### Finding a target surface energy among films that contain indium

We search 9 films that contain indium for a surface energy of 0.49 J/m², within 0.02 J/m². The calculations use SevenNet-0 in SevenNet. One candidate is done at a time.

Earlier calculations give the mean nearest-neighbour distance of each candidate:

| candidate | crystal structure | film | mean nearest-neighbour distance (Å) |
|---|---|---|---|
| Ga2InAs3(010) | Imm2 | 6.2 Å | 2.4950 |
| Sc2InN3(010) | Immm | 9.1 Å | 2.2265 |
| AlGaIn3P5(11-20) | R3m | 4.0 Å | 2.4079 |
| Ti2InN3(10-10) | P-3m1 | 5.3 Å | 1.8959 |
| GaIn4As5(100) | Imm2 | 8.6 Å | 2.5890 |
| In5As2P3(100) | I-4m2 | 8.4 Å | 2.5758 |
| In4Au(110) | Ccce | 11.4 Å | 2.8205 |
| Y2Sc2InN5(110) | I4/mmm | 4.8 Å | 2.2111 |
| AlInCu2O4(010) | C2/m | 6.1 Å | 1.8721 |

Earlier results for films that contain indium show a trend. Those with a larger mean nearest-neighbour distance mostly have a lower surface energy. This guides the choice.

Start with Sc2InN3(010). Result: 0.87 J/m². The result is above the target. So the next pick is GaIn4As5(100), with a larger mean nearest-neighbour distance of 2.5890 Å. It gives 0.40 J/m². The last two results define a straight line. It meets the target near a mean nearest-neighbour distance of 2.5196 Å. Closest left: Ga2InAs3(010), at 2.4950 Å, giving 0.48 J/m². This crystal matches the target 0.49 J/m². The search stops after three runs.